# Finding the pressure that gives Ag (fcc) a chosen mean nearest-neighbour distance

Using VASP 6.6.1 with r2SCAN, we search for the pressure at which Ag (fcc) reaches a mean nearest-neighbour distance of 2.834 Å, within 0.003 Å. Calculations are available only at the following settings: 0, 3, 6 and 9 GPa.

We start at 6 GPa and obtain 2.855 Å. The value so far is too high. Since pressure usually brings the atoms closer together, the next setting should lie on the side this indicates, so we try 9 GPa. It gives 2.835 Å. The search therefore ends after two runs, since the result is within the tolerance.